Here the goal is a volume per atom of 27.89 Å³ for Sb2TeSe2 (R3m), within 0.06 Å³, and the setting to vary is biaxial strain in the (0001) plane. All runs use PBE+D3(BJ) in VASP. As for the grid, it covers -1.5, 0, +1.5 and +3 % and nothing in between, since no other settings could be run.

A first run at -1.5 % yields 27.46 Å³.
The value so far is too low. Since stretching a crystal usually gives it more volume, the next setting to try is 0 %, which gave 27.85 Å³.
That matches 27.89 Å³ within tolerance, so the search is done.